Identification of a crystal with a prescribed maximum zone-centre phonon frequency without LO shift among crystals that contain indium

To identify which of 12 crystals that contain indium reaches a maximum zone-centre phonon frequency without LO shift of 732.8 cm⁻¹ within 20.0 cm⁻¹, the maximum zone-centre phonon frequency without LO shift is calculated candidate by candidate with SevenNet-0 as implemented in SevenNet 0.13.0. The mean atomic mass is already known for each candidate and is listed in the following table.

\begin{tabular}{lrr}
\hline
candidate & structure & mean atomic mass (u) \\
\hline
Mg3In2GeO8 & Cm & 35.9 \\
InCo4P & P-6m2 & 63.6 \\
In2Cu3Sb & Amm2 & 90.3 \\
In2TeN & R-3m & 92.8 \\
In2Co3Bi2 & C2/m & 117.8 \\
YInCd2O5 & P6\_3/mmc & 56.5 \\
In3SbAsP & Cm & 95.4 \\
ZnIn4HgO8 & F-43m & 60.9 \\
Mn6InSnC2 & P4/mmm & 58.7 \\
HfNbIn2Si2 & P-3m1 & 92.9 \\
InCuSn2O6 & Amm2 & 51.2 \\
Sc6GaInN8 & C2/m & 35.4 \\
\hline
\end{tabular}

Among crystals that contain indium, a higher mean atomic mass has been found in earlier results to go mostly with a lower maximum zone-centre phonon frequency without LO shift, and the selection was guided accordingly. For In3SbAsP, the first crystal calculated, the maximum zone-centre phonon frequency without LO shift comes out as 275.7 cm⁻¹. The value is too low, and Mg3In2GeO8, having a lower mean atomic mass of 35.9 u, is therefore examined. It gives 729.2 cm⁻¹. The target of 732.8 cm⁻¹ is reached by Mg3In2GeO8, which gives 729.2 cm⁻¹.